## Memo: which of the crystals of space group C2 that contain sulfur meets the wanted lattice parameter b

I am looking for a crystal among 11 crystals of space group C2 that contain sulfur whose lattice parameter b is 8.0034 Å, give or take 0.1000 Å. Each candidate is calculated separately with r2SCAN+D3(BJ) in VASP.

The table below gives the known mean atomic mass of each candidate.

```
candidate,mean atomic mass (u)
MnH4SCl2O,20
TiZnAs2S8,43
Zr3Te2Se2S2,83
K2Hg3Sn2S8,78
Hf3Te2Se2S2,113
ZrHf2Te2Se2S2,103
K2Hg3Si2S8,66
Pt2SnSe4S2,99
K2Hg3Ge2S8,72
Zr2HfTe2Se2S2,93
K2Hg3Pb2S8,90
```

Among crystals of space group C2 that contain sulfur, a higher mean atomic mass has mostly gone with a larger lattice parameter b in earlier results, so I chose the next candidate on that basis. First run: K2Hg3Sn2S8, giving 8.3719 Å. Above the target, so next comes K2Hg3Ge2S8, whose mean atomic mass is lower at 72 u. It gives 8.2164 Å. A straight line through the last two points gives a target mean atomic mass of roughly 64 u. Among those left, K2Hg3Si2S8 is closest at 66 u, and its result is 8.1575 Å. A linear estimate from the last two results points to a mean atomic mass near 50 u. The closest remaining crystal is TiZnAs2S8, at 43 u, which gives 8.0379 Å. TiZnAs2S8 meets the target with 8.0379 Å, after four runs.